Searching films that contain aluminium for a target ionisation energy

Goal: among 10 films that contain aluminium, one with an ionisation energy of 5.22 eV, within 0.04 eV. Candidates run one by one with PBEsol in VASP. Earlier calculations give the band gap of each candidate:

```
candidate	crystal structure	film	band gap (eV)
AlP(11-20)	wurtzite	15.4 Å	1.76
AlBPN(11-20)	P3m1	7.9 Å	1.69
ZnAlAsSe(11-20)	R3m	6.0 Å	0.98
SrAl2InSb(11-20)	P3m1	4.5 Å	0.54
ScAl3N4(11-20)	P3m1	8.0 Å	2.54
NbAlO4(010)	P2_12_12	4.9 Å	2.59
AlIn2SbAs2(010)	Imm2	8.7 Å	0.67
ScAlP2(11-20)	P3m1	6.0 Å	1.08
Al2In2AsN3(010)	Cm	7.0 Å	0.90
AlGaSbAs(11-20)	P3m1	6.3 Å	0.45
```

The choice is guided by earlier results for films that contain aluminium: where the band gap is larger, the ionisation energy is mostly higher. First candidate: AlGaSbAs(11-20), ionisation energy 5.06 eV. That is too low, so the next candidate has a larger band gap: AlIn2SbAs2(010), with 0.67 eV. It gives 4.70 eV. AlIn2SbAs2(010) moved away from the target, against the rule of thumb, so band gap is not all that counts. The search continues. Since the result falls short of the target, the next candidate is ZnAlAsSe(11-20), with a larger band gap of 0.98 eV. Its result is 5.56 eV. The last two results, joined by a straight line, reach the target at a band gap of approximately 0.86 eV. The next candidate is therefore Al2In2AsN3(010) (0.90 eV), giving 5.23 eV. It is within tolerance, so this is the crystal sought.